The aim is to find, among 13 films with (110) faces, a crystal whose electron affinity is 4.26 eV to within 0.10 eV. Candidates were calculated one after another using PBE+D3 in CP2K. Before these calculations, all structures were relaxed with PBE.

The table below gives, for each candidate, the band gap obtained in earlier calculations.

| candidate | crystal structure | film | band gap (eV) |
|---|---|---|---|
| AlN(110) | zinc blende | 6.2 Å | 2.6 |
| NaLaO2(110) | I4_1/amd | 10.2 Å | 1.8 |
| LiCuO(110) | I4/mmm | 12.0 Å | 1.5 |
| Sb4Te3Se3(110) | C2/m | 14.0 Å | 0.6 |
| AlAs(110) | zinc blende | 6.1 Å | 0.3 |
| BaSe(110) | rock salt | 14.1 Å | 1.7 |
| InCuSe2(110) | I-42d | 8.3 Å | 0.6 |
| Si2GeC(110) | Pmc2_1 | 12.0 Å | 0.9 |
| AgPS3(110) | C2/m | 17.0 Å | 1.4 |
| GeSnO4(110) | I4_1md | 9.4 Å | 1.4 |
| MgTe(110) | zinc blende | 20.7 Å | 2.1 |
| Cs2GaAgF6(110) | Fm-3m | 12.7 Å | 2.7 |
| Cs2LiCl3(110) | Cmcm | 12.6 Å | 4.3 |

For films with (110) faces, earlier results indicate that the electron affinity is mostly smaller where the band gap is larger. The choice of candidates follows this tendency. The value obtained for LiCuO(110), the starting candidate, is 2.41 eV. The next candidate is Sb4Te3Se3(110), selected for its smaller band gap of 0.6 eV, since the previous value was too low. Its result is 4.32 eV. This is the crystal that was looked for, and the search concludes after two runs.